This section determines the pressure that gives WMoN2 (P3m1) a mean nearest-neighbour distance of 2.138 Å, within 0.001 Å, from PBEsol calculations in VASP 6.6.1. The available settings are limited to 0, 2, 4 and 6 GPa.

A first run at 0 GPa gives a value of 2.147 Å. The current value is too high. Since pressure usually brings the atoms closer together, the next run uses 4 GPa and gives 2.141 Å.

The last two runs define a straight line that meets the target at about 6.0 GPa. We therefore calculate at 6 GPa, the nearest option, which gives 2.138 Å. The result meets the target of 2.138 Å within the tolerance, so the search stops after three runs.